**Density of Cd2TeSe (P3m1) as a function of biaxial strain in the (0001) plane**

At which biaxial strain in the (0001) plane does the density of Cd2TeSe (P3m1) come to 5.59 g/cm³, within 0.01 g/cm³? Runs with PBE+D3(BJ) in CP2K 2026.2 were made to find out. No runs were possible between or beyond the listed settings, which were 0, +0.8, +1.6 and +2.4 %.

The search began at 0 %, which gave 5.64 g/cm³. The next setting, +1.6 %, was chosen on the side indicated by the fact that stretching a crystal usually lowers its density, as the value so far was too high. It gave 5.54 g/cm³. A linear estimate from the last two runs put the target at about +0.80 %. The run was made at +0.8 %, the nearest available, and gave 5.59 g/cm³. With this the target was reached within the tolerance. The search took three runs in total.